# Which of the crystals of four elements has the wanted band gap

We want to find, among 10 crystals of four elements, a crystal whose band gap is 1.6 eV, allowing 0.1 eV. The band gap is calculated for one candidate after another with PBEsol in FLEUR. Before these calculations, the structures had been relaxed with a different method, PBE. For every candidate we already have the mean atomic mass, and the table gives it.

<table>
<tr><th>candidate</th><th>structure</th><th>mean atomic mass (u)</th></tr>
<tr><td>LaAgTeO</td><td>P3m1</td><td>97.59</td></tr>
<tr><td>AlGaIn2O6</td><td>P-6m2</td><td>42.23</td></tr>
<tr><td>Ca4BiSbO</td><td>I4mm</td><td>72.44</td></tr>
<tr><td>Al3InAsP3</td><td>Pmm2</td><td>45.45</td></tr>
<tr><td>ScInCu2O4</td><td>P2/m</td><td>43.86</td></tr>
<tr><td>Zr2HfCN2</td><td>P3m1</td><td>66.83</td></tr>
<tr><td>TiTl2AgF6</td><td>Fm-3m</td><td>67.85</td></tr>
<tr><td>Al3BiSbP</td><td>P3m1</td><td>73.78</td></tr>
<tr><td>BaCd2SeC</td><td>P3m1</td><td>90.63</td></tr>
<tr><td>LaCuSO</td><td>P4/nmm</td><td>62.63</td></tr>
</table>

Among crystals of four elements, a higher mean atomic mass has mostly gone with a smaller band gap in earlier results. We use this to decide which candidate to try. Our first choice is Ca4BiSbO. The result is 0.9 eV. The value falls short, so we go to LaCuSO, whose mean atomic mass of 62.63 u is lower. We obtain 1.6 eV. With this crystal the target of 1.6 eV is met, and the search ends after two runs.